### Adjusting biaxial strain in the (001) plane to set the mean nearest-neighbour distance of SiGeO4 (P-42_1m)

Calculations with PET-OMat-S in UPET 0.3.1 were used to find the biaxial strain in the (001) plane at which the mean nearest-neighbour distance of SiGeO4 (P-42_1m) came to 1.7997 Å, to within 0.0004 Å. Runs were available for -1.2, 0, +1.2 and +2.4 %, and only for these.

At 0 %, the starting point, the result was 1.8025 Å. Since the result was too high and a single run gave no direction, a second run followed at +1.2 %. The result was 1.7995 Å. The search ended here, since the result was within the tolerance.